Tuning the change in volume per atom of SiC2N4 (Pn-3m) by pressure

The pressure that brings the change in volume per atom of SiC2N4 (Pn-3m) to -1.34 % ± 0.20 % is sought, using PBEsol in the unnamed plane-wave code. Permitted settings for the runs are 1, 2, 3 and 4 GPa. Intermediate values are not available.

Starting at 2 GPa gives -1.80 %.

The first value was too low. A run at 1 GPa, made to find the direction, gives -0.92 %.

Look at 1 GPa and 2 GPa. No other setting lies between them. The target of -1.34 % falls between their results. But both results miss the tolerance. So the search ends with 1 GPa as the closest, at -0.92 %. Drawing a straight line between the two results gives about 1.5 GPa.